The task is to find the strain along [11-20] under uniaxial stress at which Cd3HgS4 (P3m1) has a uniaxial stress of 0.5 GPa, within 0.1 GPa. I use r2SCAN calculations in VASP for it. The available runs cover -2, -1, +1 and +2 %, with nothing in between.

The first result, at −2 %, is −0.9 GPa. At this point the result is too low, and more stretching needs more tensile stress. That points to −1 %, and the run there gives −0.5 GPa.

The value moves toward the target without reaching it, so I go on to +1 % and get 0.5 GPa. It falls within the tolerance, which ends the search after three runs.